Zr (hcp): finding the isotropic strain that gives the wanted volume per atom

I looked for the isotropic strain that gives Zr (hcp) a volume per atom of 25.14 Å³, allowing 0.10 Å³ either way. The calculations use PBE in the unnamed plane-wave code. The available runs cover -2, -1.5, -1, -0.5, 0, +0.5, +1, +1.5, +2, +2.5 and +3 % and nothing in between.

Starting at +1.5 %, I obtain 24.47 Å³. With the value too low, I used what is known from physics: a stretched lattice has more volume per atom. That pointed me to +2.5 %, and the run gave 25.20 Å³. That is close enough, so no further runs were needed. Between the runs, the interpolated setting for exactly 25.14 Å³ is about +2.418 %.